### Finding a crystal with a chosen band gap among crystals of space group I4/mmm that contain bromine

The task is to find a crystal with a band gap of 4.2 eV among 10 crystals of space group I4/mmm that contain bromine. A result within 0.2 eV counts. We run PBEsol in SIESTA, one candidate at a time.

Before we start, here is the mean nearest-neighbour distance of each candidate, taken from earlier calculations.

\begin{tabular}{lr}
\hline
candidate & mean nearest-neighbour distance (Å) \\
\hline
YBiSbBrO4 & 2.347 \\
Sr3Cr2Br2O5 & 2.287 \\
Sr3Ru2Br2O5 & 2.338 \\
Sr3Mn2Br2O5 & 2.303 \\
Sr3V2Br2O5 & 2.300 \\
K2Na3Br5 & 2.981 \\
Mg3Br4F2 & 2.275 \\
Na4Li2CdBr8 & 2.846 \\
Na4LiBr5 & 2.862 \\
Cd3Br4F2 & 2.424 \\
\hline
\end{tabular}

We can use a trend seen in crystals of space group I4/mmm that contain bromine. Those with a larger mean nearest-neighbour distance mostly have a larger band gap.

We start with Na4Li2CdBr8. The result is 3.4 eV. With the result below the target, the search moved to K2Na3Br5, whose mean nearest-neighbour distance is larger at 2.981 Å, and obtained 4.1 eV. So this is the crystal that matches the target of 4.2 eV. The search ends.